Screening crystals that contain gallium by density

This part records a search among 12 crystals that contain gallium for a density of 6.278 g/cm³, within 0.300 g/cm³. Each candidate was calculated on its own with PBE in VASP. For all candidates the mean atomic mass was known beforehand, as listed here.

| candidate | structure | mean atomic mass (u) |
|---|---|---|
| Ga2InSb2As | P3m1 | 95.5 |
| Ga2Cd3Pt3 | Pmm2 | 132.7 |
| Al4GaAsP4 | Cm | 37.6 |
| TiGa3 | P4/mmm | 64.3 |
| LiGa2Pt | Heusler | 85.4 |
| GaAg2Sn | P-6m2 | 101.0 |
| Al2GaBP4 | P3m1 | 32.3 |
| Sc6GaInN8 | Fmm2 | 35.4 |
| Li2GaPTe | P4/mmm | 48.4 |
| Ga4SbAsP2 | Pm | 67.2 |
| BaGaNi2Si | I4mm | 70.5 |
| GaTlSe2 | I222 | 108.0 |

Among crystals that contain gallium, the earlier calculations mostly pair a higher mean atomic mass with a higher density. I applied this rule only to crystals that contain gallium when choosing the next candidate.

1. I calculated LiGa2Pt first. The result was 9.612 g/cm³.
2. Since the result was too high, the next candidate needed a lower mean atomic mass. I chose Li2GaPTe, with 48.4 u, and got 3.928 g/cm³.
3. A straight line through the last two results puts the target at a mean atomic mass of about 63.7 u. Of the candidates left, TiGa3 comes nearest with 64.3 u, and it gave 6.156 g/cm³.

That matches the target of 6.278 g/cm³ within the tolerance, which makes this crystal the one sought. The search took three runs.